We look for the strain along [110] under uniaxial stress that gives GaSb (zinc blende) a volume per atom of 28.80 Å³, to within 0.02 Å³. Each run is a PET-MAD-S 1.6 calculation in UPET 0.3.1. The choice of settings is fixed. Calculations can be done at -1.5, -0.75, 0, +0.75 and +1.5 %, and at no other values.

The search begins at -1.5 %, with a result of 28.67 Å³. Our value is too low. Because stretching a crystal usually gives it more volume, the search moves toward 0 %. That run gives 28.91 Å³. A straight line through the last two runs reaches the target near -0.69 %. The closest available setting is -0.75 %. It gives 28.79 Å³. Close enough. The target of 28.80 Å³ is reached, and the search ends after three runs.